### Search among crystals of three elements for a target minimum direct gap

This search goes through 12 crystals of three elements to find a minimum direct gap of 3.26 eV within 0.30 eV. The calculations use HSE06@PBE in GPAW, one candidate at a time. All crystal structures had previously been relaxed using PBE. The candidates and their known mean atomic masses are listed below.

| candidate | mean atomic mass (u) |
|---|---|
| BaSrF4 (P4/mmm) | 50.16 |
| NaLuO2 (I4_1/amd) | 57.49 |
| K5AuSb2 (R-3m) | 79.50 |
| CsAlH4 (I-4m2) | 27.32 |
| KAlF4 (I-4m2) | 23.68 |
| Ba3SrO4 (Pm-3m) | 70.45 |
| Rb2PdCl6 (Fm-3m) | 54.45 |
| Ga3InP4 (P3m1) | 55.99 |
| ZrSi2N4 (I-42d) | 29.06 |
| NaInO2 (R-3m) | 42.45 |
| Tl2BrCl (P4/mmm) | 131.03 |
| SrIn2S4 (Cccm) | 63.64 |

For crystals of three elements, earlier results link the mean atomic mass to the minimum direct gap. Those with a higher mean atomic mass mostly have a smaller minimum direct gap. The search makes use of this trend.

1. The search starts with ZrSi2N4, which gives 4.60 eV.
2. Since the value is too high, NaInO2 is taken next for its higher mean atomic mass of 42.45 u. The result is 3.34 eV.

This crystal meets the target within the tolerance. The search is complete.